For CrW2CN2 (Amm2), we search for the strain along [100] under uniaxial stress that gives a density of 13.454 g/cm³ within 0.008 g/cm³. The calculations use PBEsol in VASP 6.6.1. The available settings are -1, -0.5, 0, +0.5 and +1 %, and no others.

The search begins at 0 %, where the result is 13.414 g/cm³.

The value so far is too low. Since stretching a crystal usually lowers its density, the next run moves to -0.5 %, which gives 13.455 g/cm³.

This value, 13.455 g/cm³ at -0.5 %, falls within the tolerance, so two runs suffice to reach 13.454 g/cm³.